### Finding the share of Zn replaced by Ag that gives ZnS (zinc blende) the wanted maximum gap near the Fermi level

This memo tracks a search on ZnS (zinc blende). The share of Zn replaced by Ag is varied until the maximum gap near the Fermi level is 2.165 eV within 0.030 eV. All runs use LDA in GPAW. We can run at 0, 6.25, 12.5 and 25 % and at no other setting.

Start at 6.25 %. Result: 1.921 eV. Too low. The direction is not yet known. A probe at 12.5 % gives 1.654 eV.

By a straight line through the last two results, the target lies at about 0.5 %. Closest setting: 0 %. It gives 2.162 eV. The target was 2.165 eV. This result is within the tolerance, so the search stops.

The table gives every run described above, in order of execution.

| share replaced (%) | max. gap near the Fermi level (eV) |
|---|---|
| 6.25 | 1.921 |
| 12.5 | 1.654 |
| 0 | 2.162 |